### Search over biaxial strain in the (0001) plane for a target mean nearest-neighbour distance of Pb2TeSe (R-3m)

The task is to find the biaxial strain in the (0001) plane at which the mean nearest-neighbour distance of Pb2TeSe (R-3m) reaches 3.1560 Å, within 0.0010 Å. This is determined by calculations with r2SCAN in VASP 6.6.1. Runs are limited to -1, -0.5, 0, +0.5 and +1 %.

The search starts at 0 %, with a result of 3.1446 Å. Stretching a crystal usually moves its atoms apart, and the value so far is too low. The next run accordingly uses +0.5 % and yields 3.1500 Å. A straight line through the last two points meets the target at about +1.06 %, so the next run is at +1 %, the nearest available setting. It gives 3.1554 Å. This is within the tolerance, and the search ends.